At which strain along [0001] under uniaxial stress does the volume per atom of SiC (P6_3mc) come to 10.322 Å³, within 0.020 Å³? We settle this by calculations with PBEsol+D3(BJ) in SIESTA. Calculations are available only at the following settings: -1.5, 0, +1.5 and +3 %.

The first run, at +3 %, gives 10.576 Å³. The value so far is too high. Since stretching a crystal usually gives it more volume, the next setting to try is 0 %, which gives 10.317 Å³. This is close enough to 10.322 Å³ to end the search, which took two runs in total.